SIESTA 5.4.2 calculations with PBE guide the search. The target is a surface energy of 2.460 J/m² for FeCo (WC type), within 0.010 J/m². We vary the thickness of a film with (11-20) faces. We can run the calculation only at 3.7, 5, 6.2 and 7.5 Å.

Run one uses 5 Å and yields 2.401 J/m². The result lies too low. A single run cannot show the trend. We test 3.7 Å and get 2.462 J/m². This lies within the tolerance of the target, so the search ends.